The aim is to find the biaxial strain in the (001) plane that brings the mean nearest-neighbour distance of LaSb (rock salt) to 3.2716 Å, with a tolerance of 0.0008 Å. Runs were done with r2SCAN in the unnamed code. Only a fixed set of settings can be used for the runs, namely 0, +0.5, +1 and +1.5 %.

At 0 %, a value of 3.2817 Å is obtained. The first run was made at an extreme of the available settings, and its result was too high. Only settings on one side therefore remain, so +1 % was tried next. This gave 3.2732 Å. The last step went the right way but not far enough, so +1.5 % is tried next. It gives 3.2690 Å. Neither +1 % nor +1.5 % gives a result within tolerance, although the target of 3.2716 Å lies between them and no setting exists in between. The nearer of the two is +1 %, at 3.2732 Å. Interpolating linearly, the target would be reached at about +1.19 %.